# A search among crystals of space group Pm for a target band gap

Among 12 crystals of space group Pm, one with a band gap of 0.87 eV within 0.08 eV is sought. Candidates are calculated one after the other with PBEsol using SIESTA 5.4.2. Structural relaxation had been carried out beforehand with PBE, and the resulting structures were used without further change. The table below gives the mean atomic mass of the candidates, known before the search begins.

| candidate | mean atomic mass (u) |
|---|---|
| AlInSbAs | 84.6 |
| AlIn3N4 | 53.4 |
| Sc4Ga3BN8 | 32.0 |
| TaNbSe5 | 95.5 |
| TaNbO5 | 50.6 |
| Si7C | 26.1 |
| Zr3TiZnAl3 | 58.5 |
| ScAl2InN4 | 33.7 |
| TaNbS5 | 62.0 |
| Zr2AsP3S12 | 40.8 |
| Al2BAsN4 | 24.5 |
| ZrNbRu2Si2 | 73.7 |

In selecting candidates, use is made of the observation, based on earlier results for crystals of space group Pm, that a higher mean atomic mass is mostly associated with a smaller band gap.

The search begins with ZrNbRu2Si2, for which the calculation gives 0.00 eV.

This value is too low, so a crystal with a lower mean atomic mass is considered next: TaNbO5, whose mean atomic mass is 50.6 u. It gives 1.55 eV.

Drawing a straight line through the two most recent results, the target corresponds to a mean atomic mass of roughly 60.7 u. Among the candidates left, TaNbS5, with 62.0 u, lies closest, and its calculation gives 0.00 eV.

The straight line defined by the last two results reaches the target at a mean atomic mass of approximately 55.6 u. The next calculation is therefore made for AlIn3N4, whose mean atomic mass of 53.4 u is closest, and gives 0.35 eV.

None of the untried candidates has a mean atomic mass between 50.6 u and 53.4 u, which is the range that the results and the guiding rule indicate for the wanted crystal. The search is therefore closed without a result. The nearest value obtained was 0.35 eV, for AlIn3N4.